## Finding a crystal with a given volume per atom among crystals of space group R-3m that contain oxygen

Here we search 10 crystals of space group R-3m that contain oxygen for one whose volume per atom comes to 10.6 Å³ within 0.1 Å³. Calculations with PBE+U in VASP 6.6.1 are run for one candidate at a time.

To guide the search, we can use the mean atomic mass of each candidate, which is already known and given in the table.

| candidate | mean atomic mass (u) |
|---|---|
| Li2Mn3NiO8 | 26.1 |
| Mn2Bi3Sb3O14 | 60.3 |
| VFe2Co3O8 | 33.4 |
| Li4Fe3BiO8 | 33.3 |
| SrCa2V2O8 | 30.6 |
| Co3Cu2MoO8 | 37.7 |
| Li2Co3SbO8 | 31.5 |
| Li2TaMn3O8 | 34.8 |
| Cs2MnW3O12 | 59.1 |
| Li2TaNi3O8 | 35.6 |

To choose among the candidates, we relied on a trend seen in earlier results for crystals of space group R-3m that contain oxygen: a higher mean atomic mass mostly goes with a larger volume per atom.

We start with Mn2Bi3Sb3O14. Its volume per atom is 13.5 Å³. That lies above the target, so we move to Co3Cu2MoO8, which has a lower mean atomic mass of 37.7 u. The calculation gives 11.1 Å³. If the result changes linearly with the mean atomic mass through the last two points, the target lies at about 33.0 u. We therefore take Li4Fe3BiO8, whose mean atomic mass of 33.3 u is the closest left, and get 10.5 Å³. With 10.5 Å³, Li4Fe3BiO8 is a crystal that meets the target. That took three runs.